For SiGe2SnO8 (Cmmm), find the strain along [010] under uniaxial stress at which the minimum direct gap comes to 1.791 eV within 0.007 eV. Each run is a calculation with PBEsol in GPAW. Only the following settings are available: -1.6, -0.8, 0, +0.8 and +1.6 %.

Starting at 0 %, the result is 1.756 eV. Since the value is too low and a single run gives no direction, a second run follows at -1.6 %, with 1.825 eV. Next comes -0.8 %, the available setting nearest to -0.81 %, where a straight line through the last two runs reaches the target. It gives 1.790 eV. That result is close enough to the target of 1.791 eV, and the search stops after three runs.